Find the biaxial strain in the (110) plane at which BaZrO3 (cubic perovskite) has a density of 6.12 g/cm³, within 0.01 g/cm³. The runs use rigid-ion Morse in LAMMPS. The available settings are limited to -1.2, 0, +1.2 and +2.4 %.

Run 1, at 0 %, gives 6.21 g/cm³. So far the result is too high, and stretching a crystal usually lowers its density. This points to +2.4 %, which gives 6.03 g/cm³. By a straight line through the last two runs, the target lies at about +1.2 %. Running +1.2 %, the closest available, yields 6.12 g/cm³. Close enough to 6.12 g/cm³, within the tolerance. Done.